Which of 11 crystals of space group Cm has a band gap of 1.681 eV, within 0.100 eV? The band gap is calculated for one candidate at a time with r2SCAN in VASP. Earlier calculations give the formation energy for each candidate. They are listed below.

```
candidate     formation energy (eV/atom)
Mg2CdGe3O6                        -1.716
Ge2Sb2Te4Se                       -0.058
CdPb3Te2Se2                       -0.557
Zr7HfS4                           -1.234
Zr2AlWN4                          -1.114
ZnCd3Se2S2                        -0.793
Si6GeSn2C3                         0.357
Si9GeSnC                           0.226
MgCd2HgTe2S2                      -0.682
Mg3Al2SnO8                        -2.883
Sc2GeSnO7                         -2.716
```

For crystals of space group Cm, earlier results link formation energy and band gap. A higher formation energy usually comes with a smaller band gap. The next candidate is chosen on this basis.

The search starts with MgCd2HgTe2S2. The result is 0.479 eV.

The result lies below the target. Next is Mg2CdGe3O6, with a lower formation energy of -1.716 eV/atom. It gives 1.711 eV.

This crystal is the one sought. No further candidates need checking.